Using GPAW 26.7.0 with PBE, I determine at which thickness of a film with (11-20) faces the work function of Ti2CN (R-3m) is 3.629 eV, to within 0.002 eV. My calculations are restricted to the settings 4.5, 6.1, 7.6 and 9.1 Å, so I cannot evaluate any value in between.

The first run, at 9.1 Å, gives 3.625 eV. I began at the extreme setting of the range. That result fell short of the target, which leaves only the settings on one side. With 6.1 Å I get 3.676 eV. The target lies between the results at 6.1 Å and 9.1 Å, so I run at 7.6 Å, which lies between them. It gives 3.629 eV. This is within the tolerance, so I stop here.